The question is which share of Zn replaced by Cd brings the volume per atom of MgZn3O4 (Amm2) to 11.8 Å³, within 0.2 Å³. Calculations with PBEsol in Quantum ESPRESSO answer it. Runs are possible only at 0, 33.3, 66.7 and 100 %.

First setting: 66.7 %. Result: 13.9 Å³. That is too high. The direction is not yet clear, so a second run follows at 33.3 %. It gives 12.8 Å³. A straight line through the last two results points to roughly 3 %. The next run uses 0 %, the nearest setting. It yields 11.8 Å³. This matches the target within the tolerance. The search ends here.

All runs appear below in the order in which they were made.

```
share replaced (%),volume per atom (Å³)
66.7,13.9
33.3,12.8
0,11.8
```